**Strain along [001] under uniaxial stress required for a target volume per atom in NaFeO2 (C2/m)**

Search over strain along [001] under uniaxial stress for NaFeO2 (C2/m). Goal: volume per atom 10.908 Å³ ± 0.010 Å³. Each run uses PET-OMat-S in UPET. Runs are available only at -2, -1, +1 and +2 %.

Run 1 at +2 % yields 11.117 Å³. The result so far is too high, and stretching a crystal usually gives it more volume. This points to +1 %, which gives 11.047 Å³.

From a straight line through the two latest results, the target is expected near −1.0 %. At −1 %, the nearest setting available, the result is 10.906 Å³. This is within tolerance. The search ends.